The task is to find, among 11 elemental crystals, a crystal whose Fermi velocity is 13.77 ×10⁵ m/s. A deviation of 0.10 ×10⁵ m/s is allowed. The calculations use r2SCAN+D3(BJ) in VASP 6.6.1, one crystal after another.

We already know the volume per atom of every candidate from earlier calculations. The values are as follows.

| candidate | volume per atom (Å³) |
|---|---|
| Ag (fcc) | 16.89 |
| Sn (Pm-3m) | 28.01 |
| Bi (Pm-3m) | 33.85 |
| Br (I4/mmm) | 28.48 |
| Al (hcp) | 15.67 |
| Ca (fcc) | 42.37 |
| Zn (hcp) | 14.10 |
| I (I4/mmm) | 38.47 |
| Al (fcc) | 15.58 |
| Bi (bcc) | 30.31 |
| Pb (bcc) | 30.19 |

What do earlier results tell us? For elemental crystals, the Fermi velocity is mostly lower when the volume per atom is larger. We pick candidates with this in mind. For Ag, the first candidate, we get 14.84 ×10⁵ m/s. We are too high. A crystal with a larger volume per atom should help. Sn has 28.01 Å³ and gives 13.75 ×10⁵ m/s. The search ends here, since this crystal is the one we looked for.